Among 12 crystals of space group P-3m1 that contain sulfur, we look for one whose elastic constant C11 comes to 102.9 GPa, allowing 8.0 GPa either way. We calculate the elastic constant C11 with PET-OMat-S in UPET, one crystal at a time. Earlier calculations give us the mean nearest-neighbour distance of every candidate. These values are collected in the following table.

```
candidate,mean nearest-neighbour distance (Å)
Hf4BS2N,2.40
Nb2GaAsS4,2.52
Ti4BS2N,2.26
Sr2MgS3,2.86
ZnPb2SeS2,2.84
MgPb2SeS2,2.87
MnZnS2,2.58
Cu4AgS4,2.28
Zr4BS2N,2.43
Sr3SeS2,3.06
MgCd2Se2S,2.77
Ti2InS3,2.61
```

When we choose among the candidates, a pattern from earlier results helps. In crystals of space group P-3m1 that contain sulfur, those with a larger mean nearest-neighbour distance mostly have a lower elastic constant C11.

To begin, we calculate Zr4BS2N and obtain an elastic constant C11 of 256.2 GPa. Since the value exceeds the target, the next candidate should have a larger mean nearest-neighbour distance. The calculation for Sr2MgS3, whose mean nearest-neighbour distance is 2.86 Å, gives 86.7 GPa. If we draw a straight line through the last two results, it reaches the target at a mean nearest-neighbour distance of roughly 2.82 Å. The closest remaining candidate is ZnPb2SeS2 (2.84 Å), which gives 50.8 GPa. Here the rule of thumb fails: ZnPb2SeS2 takes us away from the target. The mean nearest-neighbour distance is a useful guide, but not the only thing that counts. We go on to the next step. Since the value is too low, a crystal with a smaller mean nearest-neighbour distance is chosen next. This is MnZnS2, with 2.58 Å, and it gives 119.2 GPa. From a straight line through the two most recent results, we aim for a mean nearest-neighbour distance of about 2.64 Å. The nearest candidate left is Ti2InS3, at 2.61 Å, and the calculation gives 100.9 GPa. That is within the tolerance, which means we have found the crystal we wanted.